The question is what biaxial strain in the (0001) plane brings the maximum zone-centre phonon frequency without LO shift of GaAlSb2 (R3m) to 321 cm⁻¹, give or take 1 cm⁻¹. It is settled by PBEsol calculations in VASP 6.6.1. No setting other than -2.4, -1.2, 0, +1.2 and +2.4 % can be run.

At 0 %, the first calculation gives 317 cm⁻¹. This falls short, but a single run gives no direction. A second run, at -2.4 %, gives 327 cm⁻¹. The last two runs, joined by a straight line, point to about -1.0 %. The run is made at -1.2 %, the nearest setting, and gives 321 cm⁻¹. That meets the target of 321 cm⁻¹ within the tolerance, so no further runs are needed.